# Finding the pressure that gives SnTeS (P3m1) the right density

To settle which pressure yields a density of 6.1 g/cm³ for SnTeS (P3m1), within 0.1 g/cm³, a series of PBE+D3(BJ) calculations was run in CP2K. Because runs can only be performed at 0, 2, 4 and 6 GPa, the question comes down to choosing among these settings.

Starting at 0 GPa, the calculation returns 5.8 g/cm³. It is known that pressure raises the density. Since the value found so far is too low, the search shifts accordingly to 2 GPa, where the result is 6.1 g/cm³. That falls inside the tolerance, which brings the search to a close.